We sought the crystal among 16 crystals that contain cobalt whose mean nearest-neighbour distance is 2.524 Å, within 0.020 Å. The mean nearest-neighbour distance was calculated for one candidate at a time with SevenNet-l3i5 in SevenNet.

Each candidate is listed below with its known mean atomic mass.

| candidate | structure | mean atomic mass (u) |
|---|---|---|
| CoNiCuIr | P3m1 | 93.35 |
| AlCo2Mo | Heusler | 60.20 |
| TaAlCo2 | Heusler | 81.45 |
| Al2Tl2CoAu | R-3m | 119.77 |
| CoCu2Sn | Heusler | 76.18 |
| CoRh | WC type | 80.92 |
| TiCoNiSi6 | Imm2 | 37.11 |
| Co3Pt | Cu3Au type | 92.97 |
| CoNi3Si8 | I4/mmm | 38.31 |
| Fe2CoO4 | spinel | 33.52 |
| Co6NiPd | Pmm2 | 64.84 |
| CrFeCo6Si8 | R3 | 42.88 |
| CoNiO3 | R3c | 33.12 |
| CoNiCu3Pt | P4mm | 83.89 |
| Fe3Co2Ni | P4/mmm | 57.35 |
| MnCoPd3Pt3 | Pmm2 | 127.30 |

For crystals that contain cobalt, earlier results indicate that the mean nearest-neighbour distance is mostly larger where the mean atomic mass is higher. The choice of candidates follows this trend.

For the first candidate, Fe3Co2Ni, the mean nearest-neighbour distance came out as 2.453 Å. To raise the result, the next candidate needed a higher mean atomic mass. Co6NiPd, with 64.84 u, gave 2.473 Å. Drawing a straight line through the last two results gives a mean atomic mass of about 83.94 u for the target. We chose CoNiCu3Pt, at 83.89 u, and obtained 2.517 Å. It is therefore the crystal that was looked for. The search required three runs.